We search among 10 tin-doped crystals for one with a substitution energy of 3.8 eV. A difference of 0.1 eV is allowed. Each candidate is calculated in turn with MACE-MPA-0 in MACE. The table shows the change in volume per atom for each candidate. These values come from earlier calculations.

| candidate | crystal structure | defect | change in volume (%) |
|---|---|---|---|
| AlGa3P4 | P-43m | Sn-doped, cell of 32 atoms | 1.4 |
| VCu3S4 | P-43m | Sn-doped, cell of 32 atoms | 2.9 |
| AlAs | NiAs type | Sn-doped, cell of 36 atoms | 1.8 |
| Si3Ge3N8 | P3 | Sn-doped, cell of 28 atoms | 2.5 |
| In2O3 | Ia-3 | Sn-doped, cell of 40 atoms | −0.5 |
| TiNbAl6 | P4/mmm | Sn-doped, cell of 32 atoms | 1.4 |
| Si | diamond | Sn-doped, cell of 54 atoms | 1.3 |
| AlBiO3 | R3c | Sn-doped, cell of 40 atoms | −0.3 |
| La2GaIn | P4/mmm | Sn-doped, cell of 32 atoms | 0.9 |
| Nb6BiSb | Pm-3 | Sn-doped, cell of 32 atoms | 0.1 |

For tin-doped crystals, earlier results link change in volume per atom and substitution energy. Where the change in volume per atom is larger, the substitution energy is mostly higher too. This helps us pick candidates.

The first candidate is Sn-doped La2GaIn. Its substitution energy comes out as −0.2 eV. The value is below the target. Next comes Sn-doped VCu3S4, whose change in volume per atom is larger at 2.9 %. The result is 3.8 eV. This crystal meets the target of 3.8 eV. The search ends after two runs.